**Screening point defects in crystals that contain zirconium for a target maximum gap near the Fermi level**

Using PBE in GPAW, candidates from 10 point defects in crystals that contain zirconium are calculated one after another to find a maximum gap near the Fermi level of 3.399 eV, within 0.100 eV.

Earlier calculations give the distance to the site's neighbours of each candidate, as listed below.

| candidate | crystal structure | defect | mean distance to neighbours (Å) |
|---|---|---|---|
| ZrHfSi2S2 | P4mm | Sn-doped, cell of 24 atoms | 2.862 |
| Ba2ZrHfO6 | P4/mmm | 8.33% Cl | 2.530 |
| ZrSeS | Imma | Cl-doped, cell of 24 atoms | 2.737 |
| Zr2SiGeO8 | I-4 | Ta-doped, cell of 24 atoms | 2.180 |
| ZrHfO4 | P-4m2 | Ti-doped, cell of 24 atoms | 1.892 |
| ZrTiPb2O6 | Pmm2 | 8.33% N | 2.139 |
| ZrO2 | Ccce | 12.5% Y, +1.5% biaxial strain in the (110) plane | 2.270 |
| ZrSiC2 | P6_3mc | Bi-doped, cell of 32 atoms | 2.264 |
| ZrHfS4 | – | 16.7% Ta, sheet | 2.481 |
| ZrTiO4 | I-4m2 | Nb-doped, cell of 30 atoms | 2.005 |

Earlier results for point defects in crystals that contain zirconium show that those with a larger distance to the site's neighbours mostly have a smaller maximum gap near the Fermi level, and this guides the choice.

Starting with Ba2ZrHfO6 with 8.33% Cl, the calculation gives 3.045 eV.

This is too low, so a crystal with a smaller distance to the site's neighbours is next: ZrHfS4 with 16.7% Ta, with 2.481 Å. It gives 0.987 eV.

Against the rule of thumb, ZrHfS4 with 16.7% Ta takes the result further from the target. The distance to the site's neighbours alone does not decide, and the search goes on. Since the result is below the target, the next candidate has a smaller distance to the site's neighbours. The choice is Nb-doped ZrTiO4 (2.005 Å), which gives 2.575 eV.

With the result too low, Ti-doped ZrHfO4 is chosen for its smaller distance to the site's neighbours of 1.892 Å. It yields 3.437 eV.

Thus the crystal being looked for is found after four runs.